## Searching crystals of space group R-3m that contain nitrogen for a chosen band gap

Here the question is which of 12 crystals of space group R-3m that contain nitrogen reaches a band gap of 0.60 eV, within 0.10 eV. We answer it by calculating one candidate after another with PBE in GPAW 26.7.0. A prior relaxation with PBEsol supplies the crystal structures for these calculations.

The following table gives the known mean atomic mass of all candidates.

```
candidate	mean atomic mass (u)
ScAlN2	25.0
ZrMoN2	53.8
AlBN2	16.5
Zr2NO	53.1
Sr2BBrN2	49.0
ZnSiN2	30.4
Sr2N	63.1
GaInN2	53.1
ScInN2	46.9
Zr5HfN8	53.3
Sn2NO	66.9
VMoN2	43.7
```

The choice follows a trend from earlier results for crystals of space group R-3m that contain nitrogen: those with a higher mean atomic mass mostly have a smaller band gap.

We begin with ZrMoN2 and obtain 0.00 eV. That is too low, so the next candidate has a lower mean atomic mass: ScInN2, at 46.9 u. It gives 1.90 eV. The value lies above the target, and Zr5HfN8, with a higher mean atomic mass of 53.3 u, comes next. The calculation yields 0.62 eV. This crystal fits the target of 0.60 eV, and the search concludes after three runs in total.